We search 15 crystals that contain manganese for a maximum zone-centre phonon frequency without LO shift of 518 cm⁻¹, within 10 cm⁻¹, using PET-OMat-S calculations in UPET 0.3.1, one candidate after another. Known from earlier calculations, the mean nearest-neighbour distance of each candidate is given in the following table.

| candidate | mean nearest-neighbour distance (Å) |
|---|---|
| MnFeNi3Cu3 (P-4m2) | 2.5284 |
| MnZnCo4S8 (F-43m) | 2.2787 |
| MnCoPt2B2 (Cm) | 2.0884 |
| MnCdPI (P3m1) | 2.7275 |
| Mn3Ga (Pm-3n) | 2.3321 |
| MnFe4Co2Ni3 (P4mm) | 2.4849 |
| MnCo7 (Cmm2) | 2.4600 |
| SrMnFeAsO6 (R3) | 1.9528 |
| MnFe2Ni3Pd2 (Pmm2) | 2.5257 |
| Ta3Mn3Al2 (R3m) | 2.5803 |
| Mn2Fe2Ni (I4mm) | 2.4337 |
| Nb2MnFe (P4/mmm) | 2.6585 |
| MnCo2Ni (Pmma) | 2.4710 |
| MnReS4 (P2/m) | 2.2740 |
| MnAl2RePb2 (P-4m2) | 2.6909 |

For crystals that contain manganese, the mean nearest-neighbour distance and the maximum zone-centre phonon frequency without LO shift mostly move in opposite directions in earlier results, with a larger mean nearest-neighbour distance going with a lower maximum zone-centre phonon frequency without LO shift. The choice below follows this.

The search begins with Mn2Fe2Ni, whose maximum zone-centre phonon frequency without LO shift is 258 cm⁻¹. The result is too low, so the search moves to a smaller mean nearest-neighbour distance. For SrMnFeAsO6, with 1.9528 Å, the value is 640 cm⁻¹. Next, a linear estimate from the last two results gives a mean nearest-neighbour distance of about 2.1064 Å, so MnCoPt2B2 (2.0884 Å) is calculated. It gives 515 cm⁻¹. Here the search ends, since this is the crystal we wanted.